### Screening crystals of space group P6mm for a target density

We have 10 crystals of space group P6mm and want one whose density is 5.8 g/cm³, give or take 0.2 g/cm³. The density is calculated with VASP at the PBE level, one crystal at a time.

The following table gives the mean atomic mass of each candidate. These values are already known.

```
candidate  mean atomic mass (u)
Zr3NbTe2                 103.63
Cd3TeSe2                 103.80
Sc2GaN3                   33.61
Tm2MgC2                   77.24
AlB3P4                    22.91
Mo3H                      72.21
HfB5C2                    32.07
Sn2TeO3                   68.84
Si6As                     34.78
Sr                        87.62
```

Among crystals of space group P6mm, a higher mean atomic mass has mostly gone with a higher density in earlier results, and this helps us decide what to try next.

We begin with Sc2GaN3, which gives a density of 4.3 g/cm³. The result is below the target, so the next candidate should have a higher mean atomic mass. We choose Sn2TeO3, with 68.84 u, and get 5.7 g/cm³. This is close enough, so this crystal is our answer after two runs.